**Setting the biaxial strain in the (0001) plane to match a wanted density for W2Se3S (P3m1)**

We want to find the biaxial strain in the (0001) plane at which W2Se3S (P3m1) has a density of 9.19 g/cm³, give or take 0.03 g/cm³. The runs use rev-vdW-DF2 in VASP. The set of settings that can be run is fixed to -3.6, -2.4, -1.2 and 0 %.

The first run, at -3.6 %, gives 9.37 g/cm³. So far the value is too high, and stretching a crystal usually lowers its density. That points to -1.2 % as the next setting, and it gives 9.02 g/cm³.

A linear estimate from the last two runs suggests -2.4 %. The nearest setting on offer is -2.4 %, and it gives 9.19 g/cm³. That is close enough to 9.19 g/cm³, and the search ends after three runs.